**Screening crystals that contain bismuth by band gap**

To find which of 16 crystals that contain bismuth reaches a band gap of 1.799 eV (within 0.060 eV), I ran rev-vdW-DF2 in VASP 6.6.1 on one candidate after another.

I collected the formation energy of the candidates from earlier calculations in this table:

```
candidate           structure  formation energy (eV/atom)
Sr2TaBiO6                Pmm2                     −2.6142
WBiI                    P-6m2                      0.5751
Bi2SeO2                   R3m                     −0.8531
In3Ge2BiTe8                Pm                     −0.1976
CuBiSeCl2                Cmcm                     −0.6705
GeBi2Se4                 R-3m                     −0.0865
NaBiS2                   R-3m                     −0.8733
PbBi2Sb2Te7              P3m1                     −0.2113
Bi4Te3S3                  R3m                     −0.3582
CuBiO2                   Pma2                     −0.8265
ScSnBiTe4                 R3m                     −0.5869
MnBiO3       cubic perovskite                     −1.5033
AgBiSeCl2                Cmcm                     −0.6832
CaZnGeBi2               P-6m2                     −0.1270
GeSnBi2Te5                R3m                     −0.1930
Bi6Te3Se4S2                Cm                     −0.3130
```

Among crystals that contain bismuth, a higher formation energy has mostly gone with a smaller band gap in earlier results. I relied on that when picking candidates.

1. The first candidate is In3Ge2BiTe8, and its band gap comes out as 0.000 eV.
2. That is too low. The next candidate has a lower formation energy. It is Sr2TaBiO6, at −2.6142 eV/atom, and it gives 1.785 eV.

So this crystal is the answer, after two runs.